At which strain along [100] under uniaxial stress does the mean nearest-neighbour distance of CuS2 (Pnnm) reach 2.1621 Å, within 0.0008 Å? PET-OMat-S calculations in UPET answer this. The set of possible settings consists of 0, +0.5, +1 and +1.5 % and nothing in between.

At 0 %, the first calculation yields 2.1642 Å. We start at the end of the available settings, and the value comes out too high. The remaining settings all lie on one side, so we take +0.5 % next and find 2.1604 Å. Between the neighbouring settings 0 % and +0.5 % the result passes the target 2.1621 Å, but neither run lands within the tolerance. Of the two, +0.5 % gives the closer value, 2.1604 Å. Interpolating linearly, we place the target at roughly +0.28 %.